On the pressure required for a given density of PbS (rock salt)

The question considered here is which pressure gives PbS (rock salt) a density of 7.7 g/cm³, to within 0.1 g/cm³. It is answered with PBEsol calculations carried out in VASP. The set of settings at which calculations were possible is limited to 0, 2, 4 and 8 GPa.

A first run is made at 8 GPa, giving 8.6 g/cm³. The search has so far produced a value that is too high. As pressure raises the density, the next run is made at 4 GPa, which returns 8.2 g/cm³.

The last two results, joined by a straight line, indicate a setting of about -1.0 GPa. The next run uses the closest available value, 0 GPa, and gives 7.7 g/cm³. The target is thus reached within the tolerance, and the search ends here.